**Locating the biaxial strain in its plane at which MoSeS (single layer) attains a given band gap**

At which biaxial strain in its plane does the band gap of MoSeS (single layer) come to 1.560 eV, within 0.040 eV? This was determined from PBEsol calculations performed in GPAW 26.7.0. Runs are available at 0, +1.2, +2.4 and +4.8 % and at no other settings.

An initial calculation at +2.4 % returned 1.309 eV. With the value too low and only one run available, the direction was uncertain, so a second calculation was carried out at 0 %. It gave 1.676 eV. The last two results, joined by a straight line, point to about +0.8 %. A calculation at the nearest available setting, +1.2 %, gave 1.544 eV. With this value inside the tolerance, the search was concluded.